The question was at which biaxial strain in the (100) plane TaInSe2S2 (Pm) would have a density of 6.203 g/cm³, to within 0.008 g/cm³. Calculations with PBE+D3(BJ) in GPAW were used to answer it. For this question, the available settings were -0.5, 0, +0.5 and +1 %, and each run used one of these values.

The search began at +1 %, with a result of 6.042 g/cm³.

At this point the value was too low. From physics, stretching a crystal usually lowers its density. Following this, +0.5 % was run next and gave 6.093 g/cm³.

A linear estimate based on the last two runs gave about -0.58 %. The run at the nearest available setting, -0.5 %, gave 6.200 g/cm³.

This result was close enough to the target of 6.203 g/cm³, and the search was stopped after three runs.